## Volume per atom of NaLiAl2O4 (Pc) as a function of biaxial strain in the (100) plane

Question: at which biaxial strain in the (100) plane does the volume per atom of NaLiAl2O4 (Pc) reach 11.389 Å³, within 0.030 Å³? Answered by calculations with PBE in Quantum ESPRESSO. Given: calculations can be carried out at -2, -1, 0, +1 and +2 % and at no intermediate or further setting.

At 0 %, the first run gives 11.693 Å³. It is known that stretching a crystal usually gives it more volume. With the value too high, the search moves to -1 %, which gives 11.533 Å³. The last two runs, joined by a straight line, put the target near -1.9 %. Run at -2 %, the closest available: 11.376 Å³. The target is 11.389 Å³, and this result is within the tolerance. Total: three runs.

The runs, in order of execution:

```
strain (%),volume per atom (Å³)
0,11.693
-1,11.533
-2,11.376
```